Using PET-OMat-S in UPET, the volume per atom was computed candidate by candidate to find, among 16 crystals of space group Pa-3, one at 22.3 Å³ within 0.6 Å³.

The following table contains the mean atomic mass of all candidates, which was known in advance.

| candidate | mean atomic mass (u) |
|---|---|
| MoTe2 | 117.05 |
| MnTe2 | 103.38 |
| ZnSb2 | 102.97 |
| CoSe2 | 72.29 |
| ZnO2 | 32.46 |
| OsSe2 | 116.06 |
| RhTe2 | 119.37 |
| SnO2 | 50.24 |
| CoP2 | 40.29 |
| NiS2 | 40.94 |
| RuTe2 | 118.76 |
| PtTe2 | 150.09 |
| MoAs2 | 81.93 |
| CoSb2 | 100.82 |
| MnS2 | 39.69 |
| SiN2 | 18.70 |

Earlier results for crystals of space group Pa-3 showed that those with a higher mean atomic mass mostly had a larger volume per atom. This trend guided the choice of candidates.

1. The calculation for NiS2, the first candidate, yielded 14.8 Å³.
2. As the result was too low, CoSb2 followed, with a higher mean atomic mass of 100.82 u. It gave 20.3 Å³.
3. The last two results, joined by a straight line, pointed to a mean atomic mass of about 122.59 u. Among those left, RhTe2 was closest at 119.37 u, and it gave 23.1 Å³.
4. A linear estimate from the last two results indicated a mean atomic mass of about 114.07 u. The nearest remaining candidate, OsSe2 (116.06 u), yielded 18.2 Å³.
5. The result fell short of the target, so a candidate with a higher mean atomic mass was calculated next. For RuTe2, with 118.76 u, the result was 22.4 Å³.

This crystal was accordingly the one sought, and no further candidates were examined after five runs.